The question addressed was at what biaxial strain in the (010) plane the density of NdTaO4 (P2/c) would be 8.120 g/cm³, with a tolerance of 0.020 g/cm³. It was answered by a series of PET-OMat-S calculations in UPET 0.3.1. Only the settings -2, -1, 0, +1 and +2 % were accessible to the calculations.

The search began at 0 %, where the result was 7.966 g/cm³. The current value was too low, and because stretching a crystal usually lowers its density, the search turned to the side this implied. At -1 % the result was 8.045 g/cm³. The last two results, joined by a straight line, pointed to roughly -1.9 %. Since -2 % was the nearest available setting, the run was made there, giving 8.126 g/cm³. As this was within the tolerance, the search stopped at that point.